The question here is which thickness of a film with (001) faces gives ZrPt (Cmcm) a density of states near the Fermi level of 0.916 states/eV per atom, within 0.010 states/eV per atom. It is answered by a series of PBEsol calculations in GPAW. Calculations are available only at the settings 6.4, 8.5, 10.7 and 12.8 Å.

The first run, at 10.7 Å, gives 0.780 states/eV per atom. Since the result is too low and its dependence on the setting is not yet known, a second calculation is made at 8.5 Å, giving 0.784 states/eV per atom. The value moved toward the target without reaching it. Continuing in the same direction, a run at 6.4 Å gives 0.914 states/eV per atom. Since this value is within the tolerance of the target value, no further runs are needed.